The aim is to find, by calculation with PBEsol in VASP 6.6.1, the strain along [001] under uniaxial stress for which the minimum direct gap of ZrHfO4 (I4_1/a) equals 4.320 eV within 0.020 eV. Calculations are available at -2.4, -1.2, 0, +1.2 and +2.4 % and at no other settings.

A first calculation is made at −1.2 % and returns 4.177 eV.

Too low as it stands, the result leaves open which direction to take, so a second calculation follows at +1.2 %. It yields 4.308 eV.

With this result inside the tolerance, the search stops here, having taken two runs.